### Dependence of the mean nearest-neighbour distance of VSn3S8 (P2/m) on strain along [010] under uniaxial stress

The question addressed here is at which strain along [010] under uniaxial stress the mean nearest-neighbour distance of VSn3S8 (P2/m) comes to 2.4864 Å within 0.0005 Å. Calculations with PBE+D3(BJ) in VASP provide the answer. Calculations are available only at the settings -2.4, -1.6, -0.8 and 0 %.

The first run, at 0 %, gives 2.4896 Å. Physical reasoning fixes the next step. The present value is too high, and stretching a crystal usually moves its atoms apart, so the search continues with -0.8 %, giving 2.4862 Å.

This satisfies the tolerance, which concludes the search. Interpolation between the runs places a value of exactly 2.4864 Å at about -0.753 %.